The question was at which pressure the lattice parameter a of LaLuRu6Si4 (P6/mmm) would reach 5.5185 Å, within 0.0020 Å, and we answered it with PBEsol calculations in VASP 6.6.1. Only the settings 0, 1.5, 3 and 4.5 GPa are admissible for the calculations.

Our first try was at 4.5 GPa, which came out at 5.4725 Å. At this point the value was too low. We knew that pressure usually shortens the lattice parameters, so we moved to 3 GPa, which gave 5.4872 Å.

We drew a straight line through the last two points, which hit the target near -0.2 GPa. We ran at 0 GPa, the closest setting we had, and got 5.5182 Å. So we had hit the target within the tolerance and stopped.